Our goal here: an extinction coefficient at 193 nm of 2.393 for MgPbP2 (I-42d), within 0.005, by choosing the right strain along [001] under uniaxial stress. All runs are done with HSE06 in VASP. The settings we are able to run are 0, +0.8, +1.6 and +2.4 %, and no others.

The first setting is 0 %, which gives 2.459. The first run, at the outermost setting, gave a value that is too high. With that, the search can only move in one direction. Next comes +0.8 %, with a result of 2.431. Drawing a straight line through the last two results, the target lies near +1.89 %. The nearest available setting, +1.6 %, gives 2.394. This value is close enough to the target, and we stop after three runs.